The question is which of 13 crystals of three elements reaches a minimum optical phonon frequency of 63.22 cm⁻¹, within 5.00 cm⁻¹. Each candidate is calculated in turn, with PBE+D4 in VASP 6.6.1. Earlier calculations give the volume per atom of each candidate. The table lists them.

<table>
<tr><th>candidate</th><th>volume per atom (Å³)</th></tr>
<tr><td>Ga2SiTe (P3m1)</td><td>25.322</td></tr>
<tr><td>Al5CuS8 (F-43m)</td><td>17.346</td></tr>
<tr><td>BaAg2Se2 (I4/mmm)</td><td>24.275</td></tr>
<tr><td>B2SbAs (P-4m2)</td><td>15.623</td></tr>
<tr><td>CaCdBr4 (P2/m)</td><td>30.510</td></tr>
<tr><td>RbLi2Sb (Heusler)</td><td>24.867</td></tr>
<tr><td>GaInSe3 (R3m)</td><td>25.284</td></tr>
<tr><td>In2TeSe (R3m)</td><td>32.123</td></tr>
<tr><td>Li2MgO2 (P-3m1)</td><td>8.550</td></tr>
<tr><td>RbCdF3 (cubic perovskite)</td><td>17.967</td></tr>
<tr><td>Al2SeS (P-6m2)</td><td>22.840</td></tr>
<tr><td>InBP2 (P-4m2)</td><td>17.506</td></tr>
<tr><td>AgHF2 (R-3m)</td><td>14.425</td></tr>
</table>

Guide for the search: in earlier results for crystals of three elements, the minimum optical phonon frequency is mostly lower where the volume per atom is larger. Start with Al2SeS. The run gives 26.22 cm⁻¹. The result is too low. Next is a crystal with a smaller volume per atom: RbCdF3, with 17.967 Å³. It gives 60.03 cm⁻¹. This is the crystal we were looking for. No further candidate is needed.